Goal: a density of 6.76 g/cm³ for Ba2TiSnO6 (Fm-3m), within 0.01 g/cm³, by choice of biaxial strain in the (001) plane. The runs are done with PBEsol in VASP 6.6.1. The choice of settings is limited to -2.25, -1.5, -0.75 and 0 %.

The search begins at 0 %, with a result of 6.73 g/cm³. So far the result is too low. We know that stretching a crystal usually lowers its density. This points to -1.5 % as the next setting, which gives 6.86 g/cm³. The results at -1.5 % and 0 % lie on either side of the target. The run at -0.75 %, between them, yields 6.80 g/cm³. The target of 6.76 g/cm³ falls between the results for -0.75 % and 0 %. These are neighbouring settings, and no setting between them is available. Neither result is close enough. The nearest is 0 %, with 6.73 g/cm³, and a straight line between the two results reaches the target at roughly -0.32 %.